**Finding the isotropic strain at which Zr (hcp) reaches a target volume per atom**

At what isotropic strain does Zr (hcp) reach a volume per atom of 20.80 Å³, within 0.10 Å³? Calculations with LDA in the unnamed code can answer that, as follows. The set of settings is fixed at -3, -2.5, -2, -1.5, -1, 0, +0.5, +1, +1.5, +2, +2.5 and +3 %, and runs outside that set are not possible.

A first run at 0 % comes out at 21.80 Å³. So far the result is too high, and because a stretched lattice has more volume per atom, the search moves to -2.5 %. That run gives 20.20 Å³. The linear estimate from the last two runs is about -1.56 %. The nearest setting I can use is -1.5 %, and it gives 20.83 Å³. That counts as a match for the target, and the search is finished after three runs.

Below is a summary of the runs discussed so far, listed in the order they were done.

```
strain (%)  volume per atom (Å³)
0                          21.80
-2.5                       20.20
-1.5                       20.83
```